Locating a specified maximum zone-centre phonon frequency without LO shift among crystals of three elements

The search covers 8 crystals of three elements. Target: a maximum zone-centre phonon frequency without LO shift of 687 cm⁻¹, tolerance 10 cm⁻¹. Each candidate is calculated separately with r2SCAN in the unnamed code. Mean nearest-neighbour distance for each candidate, from earlier calculations:

| candidate | structure | mean nearest-neighbour distance (Å) |
|---|---|---|
| NaGaS2 | I-42d | 2.404 |
| CuAuSn2 | P-3m1 | 2.683 |
| Hf2Nb2C3 | I4/mmm | 2.215 |
| TaMo3C4 | Pm-3m | 2.194 |
| Au2PbP2 | Cmcm | 2.402 |
| Ta6As5P | P-62m | 2.582 |
| B2PN | P3m1 | 1.696 |
| CaCd3O4 | Pm-3m | 2.362 |

The choice of candidate follows a trend seen in earlier results for crystals of three elements. There, a larger mean nearest-neighbour distance mostly comes with a lower maximum zone-centre phonon frequency without LO shift.

1. Starting with CaCd3O4, the calculated maximum zone-centre phonon frequency without LO shift is 402 cm⁻¹.
2. The result is below the target, so the next candidate has a smaller mean nearest-neighbour distance: TaMo3C4, at 2.194 Å. It gives 607 cm⁻¹.
3. Since the value falls short of the target, B2PN is chosen next for its smaller mean nearest-neighbour distance of 1.696 Å. Result: 968 cm⁻¹.

The mean nearest-neighbour distance window set by the results and the search rule, 1.696 Å to 2.194 Å, contains no untried candidate, so the search ends without a match. The closest result was for TaMo3C4, which gave 607 cm⁻¹.